# Searching among crystals of space group P2_1/m for a crystal with a chosen mean nearest-neighbour distance

Which of 15 crystals of space group P2_1/m has a mean nearest-neighbour distance of 1.891 Å, to within 0.030 Å? The mean nearest-neighbour distance is calculated for one candidate after another with SevenNet-l3i5 in SevenNet.

Known values of mean atomic mass for the candidates are collected below.

```
candidate   mean atomic mass (u)
SiGeSnN4                      39
NiPtGe2                      100
Hf2NiPtSi2                   111
Ca2FeSbO6                     35
VCo2PtSi2                     70
Pd2SiGe                       78
MnWB4                         47
ZrGeO4                        38
Co4SiGe                       56
ZrHfO4                        56
NiPdSi2                       55
WMoO6                         47
VCo2PdSi2                     55
VCo2NiSi2                     47
ZrHfSe4                       98
```

Among crystals of space group P2_1/m, a higher mean atomic mass has mostly gone with a larger mean nearest-neighbour distance in earlier results, and the choice here follows this. A first calculation on Hf2NiPtSi2 yields 2.495 Å. Since the result is above the target, ZrHfO4 is chosen next for its lower mean atomic mass of 56 u. Its result is 2.072 Å. Too high. Next is SiGeSnN4, whose mean atomic mass of 39 u is lower, with a result of 1.823 Å. The value lies below the target. A candidate with a higher mean atomic mass is needed. MnWB4, at 47 u, gives 1.884 Å. Being within the tolerance, this crystal concludes the search.